At which biaxial strain in the (001) plane does HfO2 (P4_2/nmc) have a minimum direct gap of 4.3 eV? Tolerance 0.1 eV. Runs use r2SCAN in Quantum ESPRESSO. Note on geometry. Relaxed earlier with PBEsol, a different method. We can compute at 0, +1.5, +3 and +4.5 % and at no other settings.

Run 1, at +4.5 %, gives 4.0 eV.

The value from the first run was too low. That run was already at an end of the available settings. So the search moves to the one side left. Next is +3 %, with 4.3 eV. This is within the tolerance of the target. The search ends.